In this example we had 10 crystals that contain rubidium and wanted to find one with an effective electron mass of 0.154 mₑ, within 0.030 mₑ. We calculated the effective electron mass with r2SCAN in the unnamed plane-wave code, one candidate at a time.

For each candidate, the minimum direct gap was available from earlier calculations, and we gathered these values into the table below.

```
candidate        structure  minimum direct gap (eV)
CsRbPb2I6           Pmn2_1                     2.89
RbAgSe        half-Heusler                     0.80
RbScSeO               Pmm2                     0.95
ThRbCuS3              Cmcm                     2.30
RbH              rock salt                     3.32
Rb4CdAsP               R3m                     1.03
RbBiTe2           P6_3/mmc                     1.62
Rb2Ag2SiGeO6            C2                     2.00
RbGaSbH               P3m1                     1.04
Rb2CuAuO2             C2/m                     1.33
```

From earlier results we knew that, for crystals that contain rubidium, the effective electron mass mostly rose with the minimum direct gap. So when we needed a larger effective electron mass, we looked at candidates with a larger minimum direct gap.

Our first calculation was for ThRbCuS3, which gave 1.050 mₑ. The result was above the target. We therefore picked RbAgSe, with a smaller minimum direct gap of 0.80 eV, and got 0.139 mₑ. Its result fell within the tolerance of the target, and we ended the search after two runs.